Finding the biaxial strain in the (001) plane at which Zr3HfO8 (P-4m2) reaches a target minimum direct gap

The aim here is to find the biaxial strain in the (001) plane at which the minimum direct gap of Zr3HfO8 (P-4m2) equals 4.26 eV to within 0.01 eV. The calculations use PBEsol+SOC as implemented in VASP. All calculations start from structures relaxed beforehand with PBEsol. Calculations are available only at -2.4, -1.6, -0.8 and 0 %.

The first run, at 0 %, gives 4.09 eV.

A value that is too low at the extreme setting of the range leaves only one direction open. The search continued with −1.6 % and obtained 4.20 eV.

A straight line through the previous two results crosses the target at about −2.47 %. Taking the nearest available setting, −2.4 %, yields 4.26 eV.

This satisfies the tolerance around the target 4.26 eV, and the search concludes after three runs.